### Finding a crystal with a target shear modulus among crystals that contain lanthanum

To find which of 11 crystals that contain lanthanum has a shear modulus of 41 GPa, within 2 GPa, we run PBEsol calculations in the unnamed plane-wave code on one candidate at a time. Earlier calculations give the formation energy of each candidate:

```
candidate,structure,formation energy (eV/atom)
La2Fe3Ru3Si4,P2/m,-0.580
LaSc2RuO6,R3,-2.751
LaScPb,I4/mmm,-0.521
LaGa2Ag3O6,C2/m,-1.515
LaMnAs,P4/nmm,-0.699
LaYAl6,P-6m2,-0.438
La2Zr2O7,Fd-3m,-3.568
LaTaGe2O8,I-4m2,-2.344
La6MgAl,P4/mmm,-0.110
LaZn,CsCl type,-0.275
La3GaO,Pm-3m,-1.435
```

Earlier results show a rule for crystals that contain lanthanum: if the formation energy is higher, the shear modulus is mostly lower. The choice follows this rule. Candidate one is La3GaO, and its shear modulus is 38 GPa. The result is below the target, so we move to a lower formation energy. The crystal LaGa2Ag3O6, at -1.515 eV/atom, gives 38 GPa. Too low. We pick a crystal with a lower formation energy, LaSc2RuO6 (-2.751 eV/atom), and get 42 GPa. So this is the crystal we wanted, found after three runs.